The aim is to determine the biaxial strain in the (110) plane for which FeCoMo4B4 (P4/m) attains a maximum atomic spin moment of 1.876 μB, within a tolerance of 0.005 μB. The calculations are carried out in FLEUR MaX-R8.1 with PW91. All structures used here were previously relaxed with PBE. Calculations are available only at the following settings: -2, -1, 0, +1 and +2 %.

At 0 %, the initial calculation yields 1.827 μB. This is below the target. Since a single run does not show which direction to take, a second run is made at -2 %. It gives 1.770 μB. A straight line through the last two runs reaches the target at about +1.7 %. The nearest available setting is +2 %, which gives 1.878 μB. With this result inside the tolerance, the search is complete after three runs.